The question considered here is which strain along a shortest lattice vector under uniaxial stress gives In6TeS5 (single layer) a minimum direct gap of 2.005 eV, to within 0.004 eV. It is answered with PBEsol calculations carried out in Quantum ESPRESSO 7.5. The set of settings at which calculations were possible is limited to -1.5, -0.75, 0, +0.75 and +1.5 %.

The first calculation, at 0 %, gives 1.961 eV. This falls below the target. A second calculation, at +1.5 %, is needed to determine the direction of change, and it gives 1.862 eV. On a linear estimate from the last two points, the target should be reached at roughly -0.67 %. At -0.75 %, the nearest setting available, the calculation gives 2.007 eV. The target is thus reached within the tolerance, and the search ends here.